Which of 10 crystals that contain indium reaches a band gap of 0.767 eV, within 0.090 eV? We compute candidates one by one using r2SCAN in VASP. The table lists the mean nearest-neighbour distance of every candidate, taken from earlier calculations.

```
candidate,structure,mean nearest-neighbour distance (Å)
AlInB2N4,P-4m2,1.7374
Ga3In2As4P,R3m,2.4617
AlGa3In2As6,P3m1,2.4866
Al2In2SbAsP2,Pm,2.4843
GaIn3Se4,I-42m,2.6757
Sr2NbInO6,Fm-3m,2.1709
InAg3Au3Sn,P-6m2,2.9240
In3As2P,P3m1,2.5993
InNi3Cu3Sn,Pmm2,2.4319
GaIn2N3,Immm,2.2083
```

The choice follows a trend from earlier results: in crystals that contain indium, the mean nearest-neighbour distance and band gap mostly move in opposite directions, so a larger mean nearest-neighbour distance points to a smaller band gap.

We start with InAg3Au3Sn and get 0.000 eV. Since the value is too low, we try GaIn3Se4, which has a smaller mean nearest-neighbour distance (2.6757 Å). Result: 0.180 eV. Linear estimate: a mean nearest-neighbour distance of about 1.8660 Å. Nearest remaining candidate: AlInB2N4 (1.7374 Å). Result: 2.222 eV. The linear estimate from the last two results points to a mean nearest-neighbour distance near 2.4060 Å. The closest remaining candidate is InNi3Cu3Sn, at 2.4319 Å. Result: 0.000 eV. From the last two results, a straight line places the target at a mean nearest-neighbour distance of about 2.1922 Å. GaIn2N3, with 2.2083 Å, lies closest and yields 0.746 eV. That matches 0.767 eV, and the search ends with this crystal after five runs.